Calculations with PET-OMat-S+D3(BJ) in UPET 0.3.1, done one candidate at a time, were used to find which of 10 crystals of space group P3m1 has a minimum optical phonon frequency of 15.63 cm⁻¹, within 1.00 cm⁻¹. Each candidate already has a calculated mean nearest-neighbour distance from earlier work. These are the values:

```
candidate,mean nearest-neighbour distance (Å)
ZrHf2Se2S4,2.573
ZnPbI4,3.044
Hf2Se3S,2.625
Zn2SeS,2.361
Ga3InSe2S2,2.460
GeSeS,2.480
Si6GeSn5,2.485
CdPbI4,3.121
GaIn5As5P,2.576
HgPbI4,3.137
```

Previous results for crystals of space group P3m1 say that a larger mean nearest-neighbour distance mostly means a lower minimum optical phonon frequency, at least within this group. The search relies on that.

The first run, for Zn2SeS, gives 43.42 cm⁻¹. Since the value is too high, a larger mean nearest-neighbour distance is needed. GaIn5As5P, with 2.576 Å, gives 27.94 cm⁻¹. Above target, so the next candidate has a larger mean nearest-neighbour distance: Hf2Se3S at 2.625 Å. It gives 25.74 cm⁻¹. Too high, so next a crystal with a larger mean nearest-neighbour distance: ZnPbI4 (3.044 Å), which gives 15.56 cm⁻¹. The answer is ZnPbI4, with 15.56 cm⁻¹ against a target of 15.63 cm⁻¹, after four runs.